Question: at which biaxial strain in the (100) plane does the in-plane stress of CdSn2Pb3S6 (Cmmm) reach 1.197 GPa, within 0.200 GPa? Answered with PBEsol calculations in VASP. Calculations can be done at -1.5, -0.75, +0.75 and +1.5 % only.

The first run, at -1.5 %, gives -2.629 GPa. Current value: too low. It is known that more stretching needs more tensile stress. This points to -0.75 % as the next setting, and it gives -1.247 GPa. Drawing a straight line through the last two results gives about +0.58 %. +0.75 % is the nearest setting and yields 1.119 GPa. This meets the target within the tolerance, and no further runs are needed.